For BeS (zinc blende), we are looking for the biaxial strain in the plane normal to [001] that gives a minimum direct gap of 6.14 eV within 0.01 eV. Each run is an r2SCAN calculation in the unnamed code. Runs are only possible at 0, +0.5, +1, +1.5, +2 and +3 %.

We started at +1 % and got 6.17 eV. Since the value is too high and one run can't show the direction, we checked +2 % as well, which gives 6.11 eV.

Drawing a straight line through the last two results puts the target near +1.50 %. We ran the closest available setting, +1.5 %, and got 6.14 eV. We are now within the tolerance of the target, so no further runs are needed. In total the search took three runs.